**Selecting one of the crystals that contain niobium by its degree of spin polarisation near the Fermi level**

The problem is to find which of 10 crystals that contain niobium has a degree of spin polarisation near the Fermi level of 83.4 %, within 3.0 %. The degree of spin polarisation near the Fermi level is calculated with PBE in Quantum ESPRESSO 7.5, for one candidate at a time. The crystal structures used here had previously been relaxed with PBEsol. For all candidates, the mean atomic mass is known in advance. The values are as follows.

```
candidate,structure,mean atomic mass (u)
NbVO4,P-4m2,34.64
NbCrS4,Cmmm,45.52
NbVO4,I-4m2,34.64
NbCrSe4,Cmmm,76.80
NbMoO5,Amm2,38.41
Nb2VN3,Immm,46.46
NbVO4,Cmmm,34.64
TiNbO4,P-4m2,34.13
NbMnC,I-4m2,53.29
Hf2Nb2CrN5,I4/mmm,66.48
```

Among crystals that contain niobium, a higher mean atomic mass has mostly gone together with a lower degree of spin polarisation near the Fermi level in earlier results. We use this tendency to choose among the candidates.

The search starts at Hf2Nb2CrN5, whose calculated degree of spin polarisation near the Fermi level is 14.2 %. The value lies below the target, which points to a crystal with a lower mean atomic mass. For NbVO4 (P-4m2), with 34.64 u, the result is 84.3 %. This meets the requirement, and the search is complete after two runs.